Finding the biaxial strain in the (001) plane at which C (diamond) reaches a target band gap

We determine at what biaxial strain in the (001) plane the band gap of C (diamond) comes to 3.04 eV within a tolerance of 0.08 eV. The calculations are carried out with PBEsol in ABINIT. Only the settings 0, +1.2, +2.4 and +3.6 % are admissible in the runs, which means that the search proceeds over these values alone.

The search opens with a run at 0 %, which gives 4.02 eV. With the first run placed at the outermost setting and its result above the target, every remaining candidate lies on one side. The next step is +2.4 %, and it gives 3.19 eV. Since the previous step was in the right direction but too short, we proceed to +3.6 %, where the result is 2.80 eV. Between the neighbouring settings +2.4 % and +3.6 % the result passes the target of 3.04 eV, but neither lies within the tolerance, so no setting is found. The nearest is +2.4 %, which gives 3.19 eV. A linear interpolation between the two results reaches the target at roughly +2.9 %.